For MgSnO2 (single layer), the biaxial strain in its plane is varied until the mean nearest-neighbour distance equals 1.9960 Å within 0.0008 Å. Each run is an r2SCAN calculation in GPAW. Runs are available only at the following settings: -2, -1, 0, +1 and +2 %.

The search starts at 0 %, which gives 2.0021 Å. Too high. To establish the direction, the next run is at +1 %, which gives 1.9974 Å.

The last step went in the right direction but not far enough. The next run is at +2 %, further on. It gives 1.9935 Å. The results for the adjacent settings +1 % and +2 % enclose 1.9960 Å, yet each lies outside the tolerance. The closest result belongs to +1 % and amounts to 1.9974 Å. Joining the two results by a straight line gives an estimate of about +1.4 % for the target.